### Choosing the strain along [0001] under uniaxial stress for a set transverse strain in Si3Ge3N8 (R3)

Wanted is the strain along [0001] under uniaxial stress at which the transverse strain of Si3Ge3N8 (R3) comes to -0.601 %, give or take 0.060 %. The answer comes from calculations with r2SCAN in VASP. The available settings are limited to -3, -1.5, +1.5 and +3 %.

At -1.5 %, the first calculation gives 0.280 %. So far the value is too high. It is known that a crystal that is stretched in one direction usually shrinks across it. This points to +1.5 % as the next setting. The result is -0.297 %.

Joined by a straight line, the last two runs reach the target at about +3.1 %. So the next run is at +3 %, the nearest setting available. It gives -0.576 %. This matches the target of -0.601 % within the tolerance. The search stops here.